Finding the strain along [010] under uniaxial stress that gives TiSi2 (Fddd) a target volume per atom

Which strain along [010] under uniaxial stress brings the volume per atom of TiSi2 (Fddd) to 14.30 Å³ within 0.02 Å³? PET-OMat-S runs in UPET decide it. The settings are limited to -1, 0, +1 and +2 %.

At 0 % the result is 14.14 Å³.

The result so far is too low, and stretching a crystal usually gives it more volume. +1 % is therefore next and gives 14.25 Å³.

The step went the right way but not far enough. +2 % gives 14.37 Å³.

+1 % and +2 % are neighbouring settings, and the target of 14.30 Å³ falls between their results, yet neither result is within tolerance. The search ends without a match. The closest result is 14.25 Å³, for +1 %. Linear interpolation puts the target at about +1.4 %.